Calculations with PET-OMat-S in UPET were used to find the pressure that brings the lattice parameter c of Ca2TiSnO6 (P4/mmm) to 7.8089 Å within 0.0080 Å. Calculations are available only at 0, 3, 6, 9 and 12 GPa.

The initial calculation at 0 GPa yields 7.9361 Å. Because pressure usually shortens the lattice parameters and the present value is too high, setting 6 GPa was taken next. It gave 7.8483 Å. The last two results, connected by a straight line, meet the target at about 8.7 GPa. At 9 GPa, the closest available setting, the result is 7.8089 Å. The result agrees with the target of 7.8089 Å within the tolerance, so no further runs were made.